The minimum direct gap of crystals that contain molybdenum: finding a match to a target

The task: find which of 10 crystals that contain molybdenum reaches a minimum direct gap of 1.231 eV, within 0.030 eV, calculating one candidate at a time with LDA in GPAW. These calculations use structures previously relaxed with PBE+D3(BJ). Known values of mean atomic mass for the candidates:

| candidate | structure | mean atomic mass (u) |
|---|---|---|
| MoSeS | P-6m2 | 69.0 |
| W2Mo2Se5S3 | Pm | 87.6 |
| MoSeS | Cm | 69.0 |
| MoTeSe | C2/m | 100.8 |
| WMoS4 | Pm | 68.0 |
| WMoTe4 | Cm | 131.7 |
| MoS2 | R3m | 53.4 |
| Mo2Se3S | P-6m2 | 76.8 |
| MoSe2 | R3m | 84.6 |
| WMoS4 | Pmmn | 68.0 |

In earlier results for crystals that contain molybdenum, mean atomic mass and minimum direct gap mostly move in opposite directions, a higher mean atomic mass coming with lower values of minimum direct gap. The next candidate is chosen accordingly. Calculated first, WMoS4 (Pm) gives 1.557 eV. This is above the target. A candidate with a higher mean atomic mass should help, and W2Mo2Se5S3 has one, at 87.6 u. Its result is 1.097 eV. A linear estimate from the last two results points to a mean atomic mass of about 81.9 u. The nearest remaining candidate is MoSe2, at 84.6 u, which gives 1.522 eV. No untried candidate has a mean atomic mass between 84.6 u and 87.6 u, the range indicated by the results and the search rule. The search therefore ends without a hit. Of the crystals tried, W2Mo2Se5S3 came closest, at 1.097 eV.